Search over share of Pb replaced by Cd for a given lattice parameter a in PbSe (rock salt)

For PbSe (rock salt), the share of Pb replaced by Cd that gives a lattice parameter a of 6.09 Å, within 0.02 Å, is sought here with PBE in GPAW. Calculations can be carried out only at the following settings: 0, 25, 50, 75 and 100 %.

Starting at 50 %, the result is 5.98 Å. To find the direction, a second run is made at 100 %, because the first value is too low. The result is 5.73 Å. A straight line through the last two runs reaches the target at about 28 %. The nearest available setting is 25 %, which gives 6.10 Å. The target of 6.09 Å is met at 25 %, with 6.10 Å, after three runs.